Question: which strain along [100] under uniaxial stress brings the volume per atom of BaH2 (Pnma) to 17.631 Å³, within 0.030 Å³? We use CHGNet 0.3.0+D3(BJ) calculations in the chgnet package to find out. Only the settings -2.4, -1.2, 0, +1.2 and +2.4 % can be used for the runs.

Run 1 is at 0 %. We get 17.811 Å³. So far the result is too high. We use a known fact here: stretching a crystal usually gives it more volume. This points to -2.4 %, which gives 17.632 Å³. This is close enough to 17.631 Å³. We stop after two runs.